Calculations with PBEsol in Quantum ESPRESSO are used to find the biaxial strain in the (0001) plane at which the shear modulus of AlBN2 (R3m) equals 131 GPa within 2 GPa. Only the settings -1.5, 0, +1.5 and +3 % are available for calculation, and no values in between can be run.

Starting at 0 %, the result is 144 GPa. That lies above the target. To find the direction, a second run is made at −1.5 %, and it gives 152 GPa. A linear estimate puts the target at roughly +2.4 %, so the next run is at +3 %, the closest setting. It gives 110 GPa. With the target between the results at 0 % and +3 %, the run at +1.5 % follows and gives 131 GPa. That result is within the tolerance, and the search stops after four runs.